Using the unnamed code and r2SCAN, we search for the biaxial strain in the (0001) plane at which AlGa3O6 (R3) reaches a band gap of 4.313 eV within 0.020 eV. Calculations are available only at the following settings: -0.8, 0, +0.8 and +1.6 %.

We begin at 0 % and obtain 4.198 eV.

This is too low. With one point we cannot tell which way to go, so a second run is made at +0.8 %. It gives 4.048 eV.

From a linear estimate based on the last two results, the target lies near -0.61 %. At -0.8 %, the closest setting, the result is 4.325 eV.

Here the result meets the target within the tolerance, and the search is complete after three runs.